## Worked example: which pressure yields the wanted minimum direct gap for Ga6InAs7 (R3m)

The minimum direct gap of Ga6InAs7 (R3m) depends on the pressure. We look for the pressure at which it equals 0.23 eV, within 0.03 eV. All runs use PBEsol in VASP. Runs are possible only at the settings 2, 4, 6 and 8 GPa.

We begin at 6 GPa. The result is 0.43 eV. This is too high. One run alone does not tell us which way to go, so we try 4 GPa. It gives 0.30 eV. A linear estimate from the last two runs gives about 2.9 GPa. The nearest setting we can use is 2 GPa. There the value is 0.15 eV. No available setting meets the tolerance. The target 0.23 eV falls between the results for 2 GPa and 4 GPa, which are neighbours. We report 4 GPa as the closest, giving 0.30 eV. Linear interpolation puts the target near 3.1 GPa.

The table that follows repeats each run described above. The runs are given in the order in which they were made.

```
pressure (GPa)  minimum direct gap (eV)
6                                  0.43
4                                  0.30
2                                  0.15
```